Density across crystals that contain platinum: search for a target value

Goal: among 15 crystals that contain platinum, find one with a density of 3.962 g/cm³ within 0.500 g/cm³. Each candidate is calculated in turn with PET-OMAD-S using UPET. Already known for every candidate is its mean atomic mass, given here.

```
candidate           mean atomic mass (u)
Ti2PtMo (Heusler)                  96.69
HgPtPb (Imma)                     200.96
K2PtBr4 (P4/mmm)                   84.70
TiPt (Pmma)                       121.47
ZnAgPt2 (P4/mmm)                  140.85
GaPt6Bi (P4/mmm)                  181.15
PtSn2 (fluorite)                  144.17
BaPt2S3 (P4_12_12)                103.95
LuPtBi (P4_2/mmc)                 193.01
AuPt3 (C2/c)                      195.55
AlCuPt (Imma)                      95.20
SrZnGaPt (R3m)                    104.45
YPt5 (P6/mmm)                     177.38
PtIrGe2 (Pmc2_1)                  133.14
PtSnSe4 (P2/m)                    104.95
```

For crystals that contain platinum, a higher mean atomic mass has mostly gone with a higher density in earlier results. The choice is guided by that. First up: PtSnSe4, with a density of 7.377 g/cm³. That is too high, so a crystal with a lower mean atomic mass is next: K2PtBr4, whose mean atomic mass is 84.70 u. It gives 4.250 g/cm³. This is the crystal that was looked for. It meets 3.962 g/cm³, and the search needed two runs.